Finding a crystal with a set minimum direct gap among crystals that contain phosphorus

The aim is to find, among 15 crystals that contain phosphorus, a crystal with a minimum direct gap of 1.579 eV, to within 0.200 eV. Each candidate is calculated in turn with PBE in VASP.

The table below lists the volume per atom of every candidate, taken from earlier calculations.

```
candidate,volume per atom (Å³)
AlBSbP (P3m1),19.809
Rb6SbPTe8 (Amm2),44.650
BaNa2MgPNO8 (P3),12.241
GaIn2P3 (Cm),24.481
Al10SbAsP8 (Pm),21.939
VBi2PO8 (I-4),12.637
AlPO4 (P2_1),16.224
Al3Ga2P5 (I-4m2),20.865
Al2GaInP4 (P-4m2),22.129
AlGa2SbP2 (Imm2),23.695
Ga2InP3 (Imm2),22.589
MgSiP2 (I-42d),21.157
K4CdP2 (R-3m),36.889
AlGaSbP (Cm),25.117
AlGa3AsP3 (Amm2),21.528
```

For crystals that contain phosphorus, earlier results show volume per atom and minimum direct gap mostly moving in opposite directions: a larger volume per atom usually means a smaller minimum direct gap. I pick candidates accordingly.

My first run is for Al10SbAsP8. The minimum direct gap is 0.447 eV. Below the target, so the next candidate should have a smaller volume per atom. AlPO4, at 16.224 Å³, gives 5.496 eV. A straight line through the last two results puts the target at a volume per atom of about 20.658 Å³. Of those left, Al3Ga2P5 comes nearest (20.865 Å³), and it gives 1.654 eV. This crystal meets the target, which ends the search after three runs.